### Screening crystals of two elements by density

Among 10 crystals of two elements, we look for one with a density of 9.05 g/cm³ within 0.40 g/cm³. PBE+D3(BJ) calculations in VASP 6.6.1 handle one candidate after the other.

We already know the mean atomic mass of every candidate, as the following table shows.

| candidate | mean atomic mass (u) |
|---|---|
| SiC2 (CdI2 type) | 17 |
| AlSn (WC type) | 73 |
| GaAs (Amm2) | 72 |
| TaTe (CsCl type) | 154 |
| Mo3Si (Pm-3n) | 79 |
| RuP (Pnma) | 66 |
| Ta2H (C222) | 121 |
| BaSn3 (P6_3/mmc) | 123 |
| TiAs (Cmmm) | 61 |
| Ge3N4 (P6_3/m) | 39 |

Among crystals of two elements, a higher mean atomic mass mostly goes with a higher density, according to earlier results. The search uses this to pick candidates.

1. TiAs comes first and gives a density of 6.46 g/cm³.
2. The result falls short of the target. We pick Mo3Si, with a higher mean atomic mass of 79 u, and obtain 9.14 g/cm³.

With this result inside the tolerance, the search is complete.